Aim: the pressure that brings the mean nearest-neighbour distance of Si4C (C2/m) to 2.0576 Å, within 0.0030 Å. Method: PBEsol in VASP 6.6.1. The set of settings I can compute is fixed to 0, 3, 6 and 9 GPa, and no other setting can be checked.

My first calculation is at 0 GPa, with a result of 2.0630 Å.

The last run left the value too high. Given that pressure usually brings the atoms closer together, the next setting should be 6 GPa. With it I get 2.0358 Å.

With the target between the values at 0 GPa and 6 GPa, the next run is at 3 GPa. It yields 2.0487 Å.

No available setting meets the tolerance. The target of 2.0576 Å lies between the results for 0 GPa and 3 GPa, which are neighbouring settings, but neither result is close enough. The closer of the two is 0 GPa, at 2.0630 Å. A straight line between the two results reaches 2.0576 Å at about 1.1 GPa.